The surface energy of films with (110) faces and the search for a target value

The task here is to find, among 9 films with (110) faces, a crystal whose surface energy is 0.343 J/m² within 0.070 J/m². Each candidate is calculated in turn with PBE in GPAW 26.7.0. Earlier calculations provide the mean nearest-neighbour distance of every candidate. These values are collected in the following table.

```
candidate     crystal structure    film  mean nearest-neighbour distance (Å)
AlP(110)            zinc blende  11.6 Å                               2.3591
ZnO(110)              rock salt   9.2 Å                               2.0628
RbKIBr(110)              P4/mmm   3.5 Å                               3.5379
TiMoSi4(110)               F222   8.2 Å                               2.4949
Fe2CoCu(110)               Pmmm   8.3 Å                               2.4610
LiMgAs(110)        half-Heusler   8.8 Å                               2.6276
WMoSi4(110)              P4/mmm   4.6 Å                               2.5382
Al2CuRu(110)             P4/mmm   4.3 Å                               2.5681
ZrMoSi(110)                Fmmm   4.4 Å                               2.5593
```

To guide the choice, we rely on earlier results for films with (110) faces: in these, a larger mean nearest-neighbour distance is mostly found together with a lower surface energy. The first candidate is TiMoSi4(110). Its surface energy is 2.269 J/m². Since the value is too high, we choose RbKIBr(110), which has a larger mean nearest-neighbour distance of 3.5379 Å. The calculation yields 0.100 J/m². This is too low, so the next candidate should have a smaller mean nearest-neighbour distance. We take LiMgAs(110), with a mean nearest-neighbour distance of 2.6276 Å, and obtain 0.643 J/m². Here the search stops with no hit. The rule behind the search, applied to the results gathered so far, calls for a mean nearest-neighbour distance between 2.6276 Å and 3.5379 Å. No candidate left untried lies between these bounds. The best result obtained is still that of RbKIBr(110), which gave 0.100 J/m².